### Finding the biaxial strain in the (110) plane that gives Li2O (antifluorite) a chosen band gap

The aim is a band gap of 5.79 eV for Li2O (antifluorite), within 0.01 eV, and the setting to vary is the biaxial strain in the (110) plane. Each run is an r2SCAN+D3(BJ)-ATM calculation in the unnamed plane-wave code. The runs I have available cover 0, +0.8, +1.6 and +2.4 % and nothing in between.

My first calculation is at 0 %. It gives 5.81 eV. My first run used a setting at one end of the range, and the value came out too high. That leaves settings on one side only, so I try +1.6 % next, which gives 5.70 eV. One result at 0 % and one at +1.6 % enclose the target. The run at +0.8 %, between the two, gives 5.75 eV. The search stops here without success. The results for 0 % and +0.8 % enclose 5.79 eV, but both fall outside the tolerance. Of the two, 0 % comes closest with 5.81 eV. A linear estimate between them gives about +0.27 %.